### Locating a crystal with a given density among crystals of space group P4/mmm

Here, 12 crystals of space group P4/mmm are candidates. One of them should have a density of 3.95 g/cm³, within 0.20 g/cm³. The candidates are calculated one by one with PBEsol, using Quantum ESPRESSO 7.5. The candidates are listed below, with their known mean atomic mass.

```
candidate  mean atomic mass (u)
KZr2AlO6                   34.5
Ca2ZrSnO6                  38.6
GaTlAs2                   106.0
Sc2BN3                     23.8
Zn4HgAs3                   85.9
TiMoPb2O6                  65.4
TiAlMo2                    66.7
PdRu                      103.7
Ti4Cu3Ir                   71.8
K2ZnCdF6                   37.0
HgCdTe2                   142.1
Sr2SnPbO6                  59.7
```

For crystals of space group P4/mmm, earlier results indicate that mean atomic mass and density mostly rise together. The candidates are chosen with this in mind.

The search begins with PdRu. It gives 12.37 g/cm³. This is too high. So a crystal with a lower mean atomic mass is taken next: Sc2BN3, with 23.8 u. It gives 3.91 g/cm³. This crystal is accordingly the one looked for, and no further crystals are examined.